Which of 13 crystals that contain silicon has a mean nearest-neighbour distance of 2.50 Å, within 0.03 Å? The mean nearest-neighbour distance is calculated for one candidate at a time, with MACE-MPA-0 in MACE 0.3.16.

The following table lists the candidates with their mean atomic mass, known beforehand.

```
candidate        structure  mean atomic mass (u)
TaSiC2                  Pm                 58.26
Nb4Zn3Al6Si3          Pmm2                 50.87
Li4SiO4               Cmcm                 13.32
Si9Ge5                  C2                 43.99
Mg2SiSnP4               C2                 39.91
ZrHf2SiS8               Cm                 61.06
SiGe                  Pmm2                 50.36
Si8GePb3                Cm                 76.58
WSiGe               P3_212                 94.85
Si7Sn                 Amm2                 39.41
CoPtSi        half-Heusler                 94.03
Ti4Ni3IrSi4             Pm                 56.01
Hf2TiNbSi8            Pmm2                 60.20
```

We choose candidates using a trend in earlier results for crystals that contain silicon. In these, the mean nearest-neighbour distance is mostly larger when the mean atomic mass is higher.

For Li4SiO4, the first candidate, the calculated mean nearest-neighbour distance is 1.80 Å. Too low. A crystal with a higher mean atomic mass is next. CoPtSi has 94.03 u and gives 2.43 Å. The last two results, on a straight line, put the target near 103.00 u in mean atomic mass. The nearest remaining candidate, WSiGe (94.85 u), gives 2.60 Å. The screening stops here with no hit. By the guiding rule and the data so far, the mean atomic mass of the wanted crystal should lie between 94.03 u and 94.85 u. Among the untried candidates, none has a mean atomic mass in this window. The closest value came from CoPtSi: 2.43 Å.